This section searches 12 crystals of space group P-6m2 that contain tin for one with a mean nearest-neighbour distance of 2.69 Å within 0.02 Å. Each candidate's mean nearest-neighbour distance is calculated in turn with PET-OMat-S, using UPET.

The search is guided by the mean atomic mass, which is already known for all candidates:

| candidate | mean atomic mass (u) |
|---|---|
| NiAuSn2 | 123.27 |
| Zr6GaSn | 91.97 |
| Mn6GaSn | 64.76 |
| Ru2SiSn | 87.23 |
| Fe7Sn4 | 78.70 |
| GaAg6Sn | 104.46 |
| CuAgSn2 | 102.21 |
| CuAuSn2 | 124.48 |
| NiCu2Sn | 76.12 |
| Mn2CoCuSn2 | 78.30 |
| Mn6InSn | 70.39 |
| Sc2ZnSnO6 | 37.00 |

Previous results show a tendency, within crystals of space group P-6m2 that contain tin, for a higher mean atomic mass to go with a larger mean nearest-neighbour distance. This informs the order in which candidates are examined.

A first calculation, for NiAuSn2, returns 2.63 Å. Since the result is below the target, CuAuSn2 is chosen next for its higher mean atomic mass of 124.48 u. Its result is 2.68 Å. This crystal is therefore the one being looked for.